At which biaxial strain in the (010) plane does the volume per atom of W3MoO12 (Pmmm) reach 14.034 Å³, within 0.030 Å³? We answer this with r2SCAN calculations in VASP. The calculations cover only the settings -1.6, -0.8, 0, +0.8 and +1.6 %.

The search opens with a run at −1.6 %. It yields 13.494 Å³.

So far the value is too low. Given that stretching a crystal usually gives it more volume, the search turns to −0.8 %, where the calculation yields 13.629 Å³.

A straight line through the two latest runs meets the target near +1.60 %. The closest setting on offer is +1.6 %. It returns 14.034 Å³.

The result is close enough to the target of 14.034 Å³, so no further run is needed.